### Search over the biaxial strain in the (10-10) plane for a desired strain normal to the plane of GaAs (wurtzite)

We want to find the biaxial strain in the (10-10) plane at which GaAs (wurtzite) has a strain normal to the plane of 1.529 %, allowing a tolerance of 0.100 %. The calculations use Tersoff in LAMMPS 22 Jul 2025. The available settings for this search are -2, -1, +1 and +2 %, so the answer has to be taken from these alone.

At +1 %, the starting point, the result is -0.720 %. With the value too low, the choice of the next setting follows from the fact that a crystal that is stretched in a plane usually gets thinner across it. Accordingly, -1 % is tried next, and it yields 0.761 %.

Based on a linear estimate through the last two runs, the target should lie at about -2.0 %. At -2 %, the nearest available setting, the result is 1.572 %. Since this matches the target of 1.529 % within the tolerance, no further runs are needed.